We search among 11 crystals of space group Cmmm for one with a density of 5.8 g/cm³ within 0.4 g/cm³, computing one candidate at a time with AM05 in SIESTA. We start from the mean atomic mass, which is known for all candidates:

\begin{tabular}{lr}
\hline
candidate & mean atomic mass (u) \\
\hline
TaBiSe4 & 118 \\
TaBiS4 & 86 \\
Sr3ZnO4 & 49 \\
FeNi2 & 58 \\
PdPt3 & 173 \\
VSi & 40 \\
VSnO4 & 39 \\
NbSeO & 63 \\
TaBiO4 & 76 \\
NiCu3 & 62 \\
TaAg & 144 \\
\hline
\end{tabular}

Earlier results indicate that, among crystals of space group Cmmm, the density is mostly higher when the mean atomic mass is higher. We let this guide the search.

1. Candidate one is TaAg, which yields 14.1 g/cm³.
2. To lower the result, we pick NiCu3, whose mean atomic mass is lower at 62 u. The calculation gives 9.4 g/cm³.
3. The result lies above the target. We move to a lower mean atomic mass and choose VSnO4 (39 u), which yields 5.8 g/cm³.

With its value inside the tolerance around the target of 5.8 g/cm³, this crystal completes the search after three runs.